Finding the thickness of a hydrogen-capped film with (111) faces for a target minimum direct gap in Si (diamond)

At which thickness of a hydrogen-capped film with (111) faces does the minimum direct gap of Si (diamond) come to 2.39 eV? The answer is found by calculations with HSE06@PBE in GPAW 26.7.0. A deviation of up to 0.01 eV is accepted. The structures used here come from a prior relaxation with PBEsol. Calculations are restricted to the settings 9.4, 12.6, 15.7 and 18.8 Å.

The search starts at 12.6 Å. The result is 2.45 eV. The first value exceeds the target. To find the direction, a second run is made at 9.4 Å. Its result is 2.55 eV. The search reverses direction. The next run uses 18.8 Å. It yields 2.35 eV. One result at 12.6 Å and one at 18.8 Å lie on either side of the target. A run at 15.7 Å falls between these settings. Its result is 2.39 eV. This meets the tolerance. The workflow ends the search.